Pressure as a control on the volume per atom of FeF2 (rutile)

We ask at which pressure the volume per atom of FeF2 (rutile) reaches 11.8 Å³, within 0.1 Å³, and answer this with calculations using MACE-MPA-0 in MACE 0.3.16. We restrict the runs to 0, 5, 10 and 15 GPa, and no intermediate settings are computed.

The first run, at 0 GPa, gives 12.9 Å³.
The value so far is too high. Since pressure lowers the volume per atom, the search moves to 10 GPa, which gives 11.8 Å³.
The value now falls within the tolerance, which ends the search after two runs.